Calculations with CHGNet 0.3.0 in the chgnet package were used to determine at which strain along [001] under uniaxial stress the volume per atom of Ga3In2As3P2 (Imm2) came to 24.53 Å³, within 0.01 Å³. Runs could be performed only at -4.5, -3, -1.5 and 0 %.

At 0 %, the first run gave 24.57 Å³. The value so far was too high. Since stretching a crystal usually gives it more volume, the next run used -3 %, which gave 24.47 Å³. A straight line through the last two runs reached the target at about -1.2 %. The nearest available setting was -1.5 %, which gave 24.53 Å³. This was within the tolerance, and the search ended there.